### Finding the pressure that gives Sc3Si2N3O4 (I-4m2) a chosen density

This part searches for a value of the pressure that brings the density of Sc3Si2N3O4 (I-4m2) to 4.299 g/cm³. Results within 0.009 g/cm³ count as a match. The method is MACE-MPA-0, and the program is MACE 0.3.16. The calculations can only be done at 0, 2.5, 5, 7.5 and 10 GPa.

The first run, at 10 GPa, gives 4.387 g/cm³. So far the result is too high. Since pressure raises the density, the next setting should be 5 GPa. The run with 5 GPa gives 4.298 g/cm³. This result is within the tolerance of the target. The search ends here.